Target: a Fermi velocity of 2.98 ×10⁵ m/s (within 0.10 ×10⁵ m/s) among 9 crystals of three elements. Candidates are calculated one at a time with PBEsol using FLEUR. The crystal structures were relaxed beforehand with PBE+D3(BJ).

Candidates listed with their known mean atomic mass:

\begin{tabular}{lr}
\hline
candidate & mean atomic mass (u) \\
\hline
NbSbBr (P3m1) & 98 \\
SnTeSe (P3m1) & 108 \\
TaPF (P3m1) & 77 \\
InAuO2 (P4mm) & 86 \\
NiTeSe (P3m1) & 88 \\
PtTeSe (P3m1) & 134 \\
TaSbCl (P3m1) & 113 \\
NbPBr (P3m1) & 68 \\
HfTeSe (P3m1) & 128 \\
\hline
\end{tabular}

The candidates are crystals of three elements. Earlier results for crystals of three elements indicate that a higher mean atomic mass mostly comes with a higher Fermi velocity, and this guides which candidate is tried.

The search begins with TaSbCl, whose Fermi velocity comes out at 5.27 ×10⁵ m/s.

Too high: the search moves to a lower mean atomic mass, choosing TaPF (77 u). The result is 3.76 ×10⁵ m/s.

This is too high, so a crystal with a lower mean atomic mass is next: NbPBr, with 68 u. It gives 2.98 ×10⁵ m/s.

The search stops here, since this crystal meets the target. Total: three runs.